The mean nearest-neighbour distance of Ta2Pb2O7 (Fd-3m) is calculated at several values of pressure with MACE-MPA-0 in MACE 0.3.16, until it reaches 2.085 Å to within 0.002 Å. Results can only be obtained for 0, 3, 6 and 12 GPa.

The initial calculation, at 0 GPa, returns 2.104 Å. At this stage the result is too high. It is known that pressure usually brings the atoms closer together, so the search moved to 6 GPa, which gave 2.085 Å. This lies within the tolerance, so the search ends here.